The question here is which of 8 crystals that contain sulfur has a Young's modulus of 32.47 GPa, within 2.00 GPa, where the Young's modulus is calculated with r2SCAN+D4 in VASP one candidate at a time.

Earlier calculations already give the mean nearest-neighbour distance of each candidate, as listed in the table below.

```
candidate          mean nearest-neighbour distance (Å)
BiSbTe2S (R3m)                                   2.928
MgS (zinc blende)                                2.440
MgCdHg2Te3S (Pm)                                 2.662
BeS (zinc blende)                                2.103
Se3S (Im-3m)                                     2.746
Mg3CdTe3S (Pmm2)                                 2.634
GaS (R-3m)                                       2.330
Cd2SeS (P4/mmm)                                  2.780
```

The choice is guided by a pattern seen in earlier results for crystals that contain sulfur: a larger mean nearest-neighbour distance mostly comes with a lower Young's modulus.

For Mg3CdTe3S, the first candidate, the calculation yields 41.06 GPa. Because the result is too high, we choose MgCdHg2Te3S next, whose mean nearest-neighbour distance of 2.662 Å is larger. Its value is 37.19 GPa. The target lies below this value. The next crystal should have a larger mean nearest-neighbour distance, and Se3S, at 2.746 Å, is chosen. Its result is 32.69 GPa. Since the result agrees with the target value, 32.47 GPa, within the tolerance, this is the crystal we wanted.